Our task is to find the share of N replaced by C for which the lattice parameter a of TiN (rock salt) comes to 4.216 Å, allowing a deviation of 0.004 Å. The calculations are done with PET-OMAD-S in UPET. Keep in mind that the search is limited to the settings 0, 25, 50, 75 and 100 %, because runs can only be carried out at these.

We begin at 75 % and obtain 4.268 Å.

That is higher than we want. One run alone does not show which way the setting should change, so a second run follows at 25 %, giving 4.223 Å.

The last step went the right way, but not far enough, so we go further, to 0 %. This gives 4.203 Å.

We were not able to reach the target within the tolerance. It lies between the results for 0 % and 25 %, two neighbouring settings, and no setting exists between them. The best we can report is 25 %, with 4.223 Å. A linear estimate places the target of 4.216 Å at about 16 %.

For reference, all of these runs are collected in the following table, in the order they were carried out.

| share replaced (%) | a (Å) |
|---|---|
| 75 | 4.268 |
| 25 | 4.223 |
| 0 | 4.203 |